# Screening of films with (010) faces for a given electron affinity

From a set of 12 films with (010) faces, a crystal with an electron affinity of 3.95 eV, within 0.05 eV, is to be found. For this, r2SCAN calculations in VASP are carried out on one candidate after another. The geometries were not optimized with the present method. They had been relaxed with PBE in advance.

The band gap of each candidate is known from earlier calculations and is listed below.

<table>
<tr><th>candidate</th><th>crystal structure</th><th>film</th><th>band gap (eV)</th></tr>
<tr><td>Al5SbAs3P(010)</td><td>Imm2</td><td>4.1 Å</td><td>1.7</td></tr>
<tr><td>Al3AsP2(010)</td><td>Imm2</td><td>11.8 Å</td><td>1.4</td></tr>
<tr><td>Ga3In2P5(010)</td><td>Cm</td><td>4.0 Å</td><td>2.1</td></tr>
<tr><td>Zr2WO6(010)</td><td>–</td><td>8 Å, W at the surface</td><td>1.9</td></tr>
<tr><td>GeSe2(010)</td><td>Fdd2</td><td>22.1 Å</td><td>1.4</td></tr>
<tr><td>TaNbO5(010)</td><td>Cm</td><td>9.6 Å</td><td>2.5</td></tr>
<tr><td>SnPb2SeS2(010)</td><td>Cm</td><td>6.4 Å</td><td>0.7</td></tr>
<tr><td>ZrO2(010)</td><td>–</td><td>8 Å, Zr at the surface</td><td>2.6</td></tr>
<tr><td>ZrTiO4(010)</td><td>P2_12_12</td><td>5.1 Å</td><td>3.3</td></tr>
<tr><td>GaCuSeS(010)</td><td>Cc</td><td>3.9 Å</td><td>2.3</td></tr>
<tr><td>GePbO4(010)</td><td>Cmmm</td><td>13.7 Å</td><td>0.2</td></tr>
<tr><td>GaAlN2(010)</td><td>Pmc2_1</td><td>11.0 Å</td><td>2.5</td></tr>
</table>

Earlier results for films with (010) faces show that those with a larger band gap mostly have a smaller electron affinity. This guides the choice of candidates.

The first crystal taken up is GeSe2(010), and its electron affinity is found to be 4.65 eV. The result lies above the target. Moving to a larger band gap, the next candidate is Zr2WO6(010) (1.9 eV), which gives 3.97 eV. This crystal is therefore the one sought, and the search ends here.